Which of 10 crystals of space group P6_3/mmc has a density of 7.8 g/cm³ within 0.2 g/cm³? Candidates are calculated one at a time with PBEsol in ABINIT 10.8.3.

For guidance, the already known mean atomic mass of the candidates is tabulated below.

| candidate | mean atomic mass (u) |
|---|---|
| Li2CuP | 27 |
| YAlO3 | 33 |
| Ge | 73 |
| K3Mo2ClO7 | 35 |
| K3Mo2IO7 | 42 |
| K3Mo2BrO7 | 39 |
| Mo2GeC | 69 |
| Ti2CS | 35 |
| ScHfSi | 84 |
| CoAgO2 | 50 |

The choice of candidate follows a trend seen in earlier results for crystals of space group P6_3/mmc. There, a higher mean atomic mass mostly comes with a higher density. Candidate 1: Mo2GeC. Result: 8.8 g/cm³. The result is above the target, so the next candidate has a lower mean atomic mass: K3Mo2IO7, at 42 u. It gives 3.6 g/cm³. The result is below the target, so the next candidate has a higher mean atomic mass: CoAgO2, at 50 u. It gives 7.7 g/cm³. This crystal is the one sought. The search is complete.